## ZnAlAsSe (R3m): finding the share of As replaced by Sb that gives the wanted volume per atom

For ZnAlAsSe (R3m), which share of As replaced by Sb gives a volume per atom of 24.5 Å³? A result within 0.2 Å³ counts. We find out with LDA in CP2K. The calculations can be done at 0, 33.3, 66.7 and 100 %. No other settings are available.

At 100 %, the first run gives 25.1 Å³. Since the first setting was at the end of the list and gave a value that is too high, the remaining settings all lie on one side. We take 33.3 %. The result is 23.0 Å³.

From the last two runs, a linear estimate puts the target at about 81 %. We take 66.7 %, the closest available. It gives 24.1 Å³. So no setting hits the target. The target, 24.5 Å³, falls between the results for 66.7 % and 100 %, two neighbouring settings, but both miss by more than the tolerance. The best we have is 66.7 %, which gives 24.1 Å³. A straight line between the two results would reach the target near 80 %.